The mean nearest-neighbour distance of Ti6AlSiC4 (P-6m2) as we varied the biaxial strain in the (0001) plane

The question was at which biaxial strain in the (0001) plane the mean nearest-neighbour distance of Ti6AlSiC4 (P-6m2) would reach 2.189 Å, within 0.001 Å, and we answered it with PBEsol calculations in VASP. Only the settings -2.25, -1.5, -0.75 and 0 % are admissible for the calculations.

We opened with a run at 0 %. It returned 2.202 Å. Since stretching a crystal usually moves its atoms apart, and our value was too high, we went to −1.5 % next. It came out at 2.189 Å. That landed within the tolerance, which ended the search.